### Finding the biaxial strain in the (001) plane that gives Ba2NbInO6 (P4/mmm) a target minimum direct gap

This page tracks a search for the biaxial strain in the (001) plane that brings the minimum direct gap of Ba2NbInO6 (P4/mmm) to 1.367 eV within 0.004 eV, with each run done in SIESTA at the vdW-DF2 level. The crystal structures used here had been relaxed beforehand with PBE. Only the settings -1, -0.5, 0, +0.5 and +1 % are available for runs, so the search is limited to these.

Starting from 0 %, the result is 1.343 eV. That is below the target. To see which way the value moves, we also ran at +0.5 % and obtained 1.321 eV. Drawing a straight line through the last two results puts the target near -0.55 %, so we run at -0.5 %, the closest setting available, and get 1.366 eV. The run at -0.5 % gives 1.366 eV, which meets the target of 1.367 eV. In total, three runs were needed.